The question is which of 11 crystals of two elements has a volume per atom of 12.8 Å³, within 0.8 Å³. I calculated the volume per atom with vdW-DF-C09 in SIESTA 5.4.2, one candidate at a time.

The mean atomic mass is already known for every candidate:

| candidate | mean atomic mass (u) |
|---|---|
| InCu7 (Fm-3m) | 70.0 |
| Mg4Sc (I4/m) | 28.4 |
| InN (rock salt) | 64.4 |
| La4Bi3 (I-43d) | 168.9 |
| Al2Pt (P4/mmm) | 83.0 |
| InSb (wurtzite) | 118.3 |
| CaPd2 (cubic Laves) | 84.3 |
| Si3N4 (P31c) | 20.0 |
| In2Te3 (R-3m) | 122.5 |
| PtIr7 (Cmmm) | 192.6 |
| Ga2Te3 (R-3m) | 104.4 |

What helps here is that, in earlier results for crystals of two elements, a higher mean atomic mass has mostly come with a larger volume per atom. So the mean atomic mass can guide which one to check.

I started with Al2Pt, which gives 17.8 Å³. That's too high, so next is a crystal with a lower mean atomic mass: InN, at 64.4 u. It gives 12.9 Å³. This one meets the target of 12.8 Å³, so the search ends here after two runs.